This entry records a search among 8 sheets that contain molybdenum for one with an ionisation energy of 5.489 eV, within 0.040 eV. Candidates are calculated one after another with r2SCAN+rVV10, using VASP. The geometries come from an earlier relaxation with PBE+D3(BJ). Previously calculated values of the band gap are as follows for each candidate.

| candidate | form | band gap (eV) |
|---|---|---|
| MoTe2 | turned 180°, Te over Te | 1.15 |
| WMoSe4 | single layer | 1.65 |
| WMoO4 | single layer | 1.25 |
| WMoS4 | single layer | 1.92 |
| Mo2Se3S | 2 layers | 1.11 |
| MoSe2 | parallel, Se over Se | 1.51 |
| MoSeS | single layer | 1.78 |
| MoS2 | turned 180°, S over S | 1.66 |

Among sheets that contain molybdenum, a larger band gap has mostly gone with a higher ionisation energy in earlier results. The search uses this to pick the next candidate. First, MoS2 is calculated: 5.884 eV. Too high, so MoSe2 is chosen next for its smaller band gap of 1.51 eV. Its result is 5.510 eV. With this result the crystal sought has been found, and the search ends.